## Adjusting the biaxial strain in the (001) plane to obtain a chosen volume per atom for MnO2 (P4_2nm)

To find the biaxial strain in the (001) plane at which MnO2 (P4_2nm) has a volume per atom of 9.608 Å³, within 0.020 Å³, a series of SevenNet-l3i5 calculations was run in SevenNet. Only the settings -3, -2, -1 and 0 % were available for the runs.

At 0 %, the first calculation gives a value of 9.728 Å³. At this point the result is too high. It is known that stretching a crystal usually gives it more volume. This points the search toward -2 %, where the value is 9.487 Å³. A straight line through the last two runs reaches the target at about -1.0 %. The nearest available setting is -1 %, which gives 9.606 Å³. This is within the tolerance of the target, so the search ends here.